Share of In replaced by Ga needed for the target density of InN (zinc blende)

Using PBEsol in VASP 6.6.1, we search for the share of In replaced by Ga at which the density of InN (zinc blende) equals 6.15 g/cm³ within 0.04 g/cm³. The available settings are limited to 0, 25, 50, 75 and 100 %.

We start at 0 % and obtain 6.89 g/cm³.
Result of the first run: too high, at the end of the range of settings. The search therefore continues on the one remaining side, with 50 %, which gives 6.63 g/cm³.
The last step went the right way but not far enough, so the next run is at 75 %, further on. It gives 6.40 g/cm³.
Right direction, too short a step. We continue to 100 % and get 6.12 g/cm³.
The result meets the target of 6.15 g/cm³ within tolerance, and the search is complete.